The aim is to find, among 11 films that contain sulfur, one whose ionisation energy is 4.9 eV within 0.1 eV. Candidates are done one at a time, with PBEsol in Quantum ESPRESSO 7.5. Earlier calculations give the mean nearest-neighbour distance for each candidate. They are listed below.

\begin{tabular}{lrrr}
\hline
candidate & crystal structure & film & mean nearest-neighbour distance (Å) \\
\hline
CsKS(110) & half-Heusler & 8.2 Å & 3.24 \\
Cd5TeSe2S2(100) & I-4m2 & 6.5 Å & 2.55 \\
Cs2S3(100) & Cmc2\_1 & 15.1 Å & 2.60 \\
Zn3Se2S(100) & Cmc2\_1 & 17.6 Å & 2.35 \\
Ba3Pb2S5(110) & – & 11 Å, Pb at the surface & 2.97 \\
TiS2(110) & I-42d & 9.5 Å & 2.24 \\
PdSeS(010) & P2\_1/c & 5.7 Å & 2.26 \\
SnS2(001) & Fd-3m & 10.3 Å & 2.52 \\
La2S2O(010) & Pnma & 6.1 Å & 2.49 \\
Pb5SeS4(11-20) & R-3m & 4.2 Å & 2.70 \\
Hf2Ti2SO7(100) & – & 8 Å, S at the surface & 1.94 \\
\hline
\end{tabular}

Earlier results for films that contain sulfur show that a larger mean nearest-neighbour distance mostly goes with a lower ionisation energy. This guides the choice among the candidates.

The first calculation, for Cd5TeSe2S2(100), gives 5.3 eV. That is too high. The next candidate has a larger mean nearest-neighbour distance. It is Pb5SeS4(11-20), at 2.70 Å, and it gives 4.8 eV. This crystal meets the target of 4.9 eV. The search stops here.